# Picking a crystal by volume per atom among crystals of space group P-3m1

We search 10 crystals of space group P-3m1 for a volume per atom of 11.0 Å³, within 0.6 Å³, using r2SCAN calculations in the unnamed code, one candidate after another.

Below, the known mean atomic mass of each candidate is listed:

| candidate | mean atomic mass (u) |
|---|---|
| LaYAl2O6 | 38 |
| Ti3C2N | 30 |
| Mg3As2 | 45 |
| ScTa | 113 |
| HgPb2SeS2 | 126 |
| HfAu2PbO4 | 105 |
| ZrTi2C3 | 37 |
| Pb3TeS2 | 136 |
| In2Au2Pd | 146 |
| ZrMoN2 | 54 |

For crystals of space group P-3m1, the mean atomic mass and the volume per atom mostly rise together in earlier results, with a higher mean atomic mass going with a larger volume per atom. The choice below follows this.

As a first candidate, Mg3As2 gives 21.2 Å³. With the value above the target, Ti3C2N is chosen for its lower mean atomic mass of 30 u. It yields 9.9 Å³. Taking a straight line through the last two points, the target falls at a mean atomic mass of about 31 u. Nearest among the rest is ZrTi2C3 at 37 u, giving 11.1 Å³. Since the result lies within the tolerance, the search is over and this crystal is the one sought.